Question: which of the 11 crystals of space group P3m1 reaches a density of 6.6 g/cm³, within 0.1 g/cm³? It is answered by calculating one candidate at a time with Stillinger-Weber in LAMMPS. Known in advance is the mean atomic mass of every candidate:

| candidate | mean atomic mass (u) |
|---|---|
| Cd4TeS3 | 84.18 |
| Zn6Te2Se3S | 76.37 |
| Zn6TeSeS4 | 60.59 |
| Cd8Se3S5 | 81.03 |
| Zn8Se3S5 | 57.52 |
| ZnCdHgTe3 | 126.86 |
| Hg4TeS3 | 128.27 |
| ZnCd3S4 | 66.36 |
| Zn3Cd3Se5S | 80.02 |
| Cd6Te2SeS3 | 92.07 |
| Zn4TeS3 | 60.66 |

Since earlier results for crystals of space group P3m1 mostly pair a higher mean atomic mass with a higher density, this trend directs the search.

Candidate one, Zn8Se3S5, has a density of 4.5 g/cm³. To bring the value up, Cd6Te2SeS3 is taken next, since its mean atomic mass is higher (92.07 u). The result is 5.4 g/cm³. Too low. Next is ZnCdHgTe3, chosen for its higher mean atomic mass of 126.86 u, and it gives 6.6 g/cm³. That matches the target of 6.6 g/cm³, and the search stops after three runs.